The volume per atom of crystals of three elements: a screening study

The search covers 13 crystals of three elements, with a target volume per atom of 20.5 Å³ and a tolerance of 0.8 Å³. The volume per atom of one candidate at a time is calculated with PBE in Quantum ESPRESSO 7.5. Known values of mean atomic mass for all candidates are given below.

| candidate | structure | mean atomic mass (u) |
|---|---|---|
| Zr6Ga2Ag | P-62m | 88.3 |
| Si9Sn2C | P3 | 41.8 |
| GaAlSb2 | P3m1 | 85.1 |
| Ge2SnTe3 | I4/mmm | 107.8 |
| VMoN2 | P3m1 | 43.7 |
| GaInO2 | P6_3/mmc | 54.1 |
| Mn3CrO6 | R3 | 31.3 |
| ScZr3N | Cmcm | 66.5 |
| Ba3SiO5 | I4/mcm | 57.8 |
| HgPbO2 | Pmma | 109.9 |
| Zr4WC5 | R-3m | 60.9 |
| KMnI3 | P6_3/mmc | 94.9 |
| Si5Ge6Pb | P3m1 | 65.3 |

Earlier results for crystals of three elements show that a higher mean atomic mass mostly comes with a larger volume per atom. This trend guides the choice of candidates.

Candidate 1 is Ba3SiO5, and the result is 17.2 Å³. Too low. Moving to a higher mean atomic mass, the next candidate is ScZr3N (66.5 u), with a result of 19.3 Å³. This is below the target, so the next candidate has a higher mean atomic mass: Zr6Ga2Ag, with a mean atomic mass of 88.3 u. It gives 21.1 Å³. This matches the target within the tolerance, so this crystal is the one sought.